At which pressure does SiGeSn2 (R3m) have a maximum zone-centre phonon frequency without LO shift of 356.4 cm⁻¹, within 0.6 cm⁻¹? Calculations with PBEsol in CP2K provide the answer. Runs exist for 0, 0.5, 1 and 1.5 GPa and for no other settings, so the question has to be answered on this grid.

A first calculation at 1.5 GPa yields 368.2 cm⁻¹. Since the first run, made at the end of the range, gave a value that was too high, every setting that could lower it lies on the same side. We take 1 GPa next and find 364.8 cm⁻¹. A linear estimate based on the last two runs places the target at roughly -0.24 GPa. At 0 GPa, the closest setting we can use, the result is 356.5 cm⁻¹. This agrees with the target within the tolerance, which concludes the search.